We're looking through 10 crystals that contain arsenic for a mean nearest-neighbour distance of 1.81 Å, with a tolerance of 0.02 Å. The mean nearest-neighbour distance of each candidate is calculated with PBE in the unnamed plane-wave code as we go.

Each candidate comes with a known mean atomic mass:

```
candidate    structure  mean atomic mass (u)
LiFeAsO4          Pnma                 28.81
Fe3NiSb3As5         Pm                 80.51
MoAs         NiAs type                 85.44
AlIn5Sb4AsN         Pm                 98.09
K2Li2AsBr          R3m                 41.15
Ga6Sb3As2P        P31m                 80.37
Cs6InAs3        P2_1/m                113.70
GaInBAs3          P3m1                 70.02
TaWMo2As4         Pmm2                107.05
Ga6As             R-3m                 70.47
```

Going by earlier results for crystals that contain arsenic, those whose mean atomic mass is higher mostly have a mean nearest-neighbour distance that is larger. That steers the next pick.

Our first calculation is for AlIn5Sb4AsN, which comes to 2.54 Å. That is too high, so a crystal with a lower mean atomic mass comes next: LiFeAsO4, with a mean atomic mass of 28.81 u. It gives 1.82 Å. That matches 1.81 Å, so the search ends here after two runs.